The aim is to find the strain along [001] under uniaxial stress that brings the volume per atom of Pt2MoSi3 (Pmc2_1) to 14.87 Å³ with a tolerance of 0.01 Å³. Calculations are carried out at the PBE level in VASP. Runs are available exclusively at -2.25, -1.5, -0.75 and 0 %, and no intermediate settings were examined.

A first run is performed at 0 % and gives 14.96 Å³.

The result to date is too high. It is established that stretching a crystal usually gives it more volume, so the search continues with -0.75 %, for which a value of 14.90 Å³ is obtained.

Moving further in the same direction, to -1.5 %, is required, as the last step did not go far enough. The result is 14.85 Å³.

The target of 14.87 Å³ lies between the results for the adjacent settings -1.5 % and -0.75 %, yet neither falls within the tolerance. The closer of the two is -1.5 %, at 14.85 Å³, and linear interpolation places the target at approximately -1.20 %.